# Tuning the band gap of KNbO3 (cubic perovskite) by varying the biaxial strain in the (001) plane

The task is to find the biaxial strain in the (001) plane at which KNbO3 (cubic perovskite) has a band gap of 1.52 eV, within 0.01 eV. For this, calculations are made with PBE in VASP 6.6.1. The choice of settings is limited, since a run can be set up only at 0, +1, +2 and +3 %.

To begin with, a calculation is made at +3 %. It gives 1.35 eV. The first run was made at an end of the range, and the value obtained was too low. Only the settings on one side therefore remain, so +1 % is tried next. It gives 1.46 eV. By a linear estimate through the last two points, about -0.1 % would be needed. The run is therefore made at 0 %, the nearest available setting, and gives 1.51 eV. This is within the tolerance, so the search is complete.

In the following table, the runs are shown in the sequence in which they were made.

| strain (%) | band gap (eV) |
|---|---|
| 3 | 1.35 |
| 1 | 1.46 |
| 0 | 1.51 |